Target mean nearest-neighbour distance for Sr2IrS2O2 (I4/mmm): search over pressure

For Sr2IrS2O2 (I4/mmm), the pressure giving a mean nearest-neighbour distance of 2.3597 Å within 0.0030 Å is located by calculations with PBE in CP2K 2026.2. Calculations are available only at the following settings: 0, 2.5, 5 and 7.5 GPa.

At 5 GPa, the first run yields 2.3507 Å.

It is known that pressure usually brings the atoms closer together. As the value was too low, the search moved to 2.5 GPa, and the result was 2.3664 Å.

The target of 2.3597 Å falls between the results for 2.5 GPa and 5 GPa, which are neighbouring settings. Both results miss it by more than the tolerance. The nearest is 2.5 GPa, which gives 2.3664 Å. On a straight line between the two, the target corresponds to roughly 3.6 GPa.